**How I picked one of the crystals that contain molybdenum for its volume per atom**

To find which of 11 crystals that contain molybdenum reaches a volume per atom of 9.2 Å³ (within 0.3 Å³), I ran PBEsol in Quantum ESPRESSO on one candidate after another.

The table below gives the known mean atomic mass of each candidate.

| candidate | structure | mean atomic mass (u) |
|---|---|---|
| GaMo3 | Pm-3n | 89 |
| MoN | P6_3/mmc | 55 |
| Nb2MoB6 | R-3m | 39 |
| NbMo2CN2 | Pm | 54 |
| MoN2 | P-6m2 | 41 |
| Mo3Sb7 | Im-3m | 114 |
| TaW14Mo | I-42m | 178 |
| WMoSi2Ge2 | C2/m | 80 |
| Co4Ru2WMo | Amm2 | 90 |
| NbMoSiC | P3m1 | 57 |
| TiTaMo | I4mm | 108 |

I chose the next candidate using a trend from earlier results: for crystals that contain molybdenum, a higher mean atomic mass mostly means a larger volume per atom.

The first candidate is GaMo3, and its volume per atom comes out as 14.8 Å³. With the value too high, the next candidate is Nb2MoB6, with a lower mean atomic mass (39 u). It yields 8.9 Å³. So this is the crystal I was looking for.